## Search among crystals of space group Pm for a target mean nearest-neighbour distance

The aim is to find, among 11 crystals of space group Pm, one with a mean nearest-neighbour distance of 2.419 Å ± 0.020 Å. Candidates are calculated one by one with r2SCAN+D3(BJ) in VASP 6.6.1. The candidates and their known mean atomic mass are listed here.

```
candidate    mean atomic mass (u)
Ge5Sn3                         90
ZnSnO2                         54
NbW3Se4S4                      91
TaWSe3S                       106
Bi4S4I3Cl                     115
TaWS4                          82
WMoSeS3                        76
WMoSe4                         99
HfTiTe2Se2                    107
Li2C2SN2O                      14
TaNbW2Se3S5                    87
```

Earlier results for crystals of space group Pm show that those with a higher mean atomic mass mostly have a larger mean nearest-neighbour distance. This guides the choice.

The first candidate is ZnSnO2. Its mean nearest-neighbour distance comes out at 2.055 Å.

This is too low. A crystal with a higher mean atomic mass is next: TaWS4, with 82 u. It gives 2.420 Å.

This crystal is the one that was looked for.